This search covers 12 films that contain magnesium. The target is an ionisation energy of 6.51 eV, within 0.20 eV. We run r2SCAN+D3(BJ) in VASP 6.6.1 for one candidate at a time. The structures used here come from an earlier relaxation with PBEsol, which is another method. For each candidate, the band gap is known from earlier work. Here are the values.

```
candidate        crystal structure                     film  band gap (eV)
Li2MgPb(0001)             P6_3/mmc                    4.3 Å            0.6
Mg2ZnCdO4(001)                   –  12 Å, Cd at the surface            0.8
Mg3Te2S(11-20)               P-3m1                   10.0 Å            1.0
MgZnO2(100)                 Pmn2_1                    9.8 Å            2.6
Mg2Si2SO5(100)                   –   12 Å, S at the surface            3.1
MgS(110)                 rock salt                   11.0 Å            2.3
MgSnN2(11-20)                  R3m                    5.1 Å            0.3
CaMgSi(001)                   Pnma                   16.5 Å            0.2
MgSiO3(100)                      –   12 Å, O at the surface            5.3
MgO(10-10)                wurtzite                   14.3 Å            3.5
YbMg2Sb2(0001)               P-3m1                   14.8 Å            1.4
Mg2Si2SeO5(100)                  –  12 Å, Se at the surface            1.2
```

For films that contain magnesium, earlier results show that a larger band gap mostly goes with a higher ionisation energy. We use this to pick the next candidate. We start with YbMg2Sb2(0001). Its ionisation energy comes out as 3.93 eV. This falls short. We try MgO(10-10), with a larger band gap of 3.5 eV. It gives 5.67 eV. This is too low. So we pick a crystal with a larger band gap: MgSiO3(100), with 5.3 eV. It gives 8.08 eV. Result of the search: none. The wanted crystal should have a band gap above 3.5 eV and below 5.3 eV. This follows from the search rule and the results so far. But no candidate we have not yet tried is in that range. The closest we got was 5.67 eV, for MgO(10-10).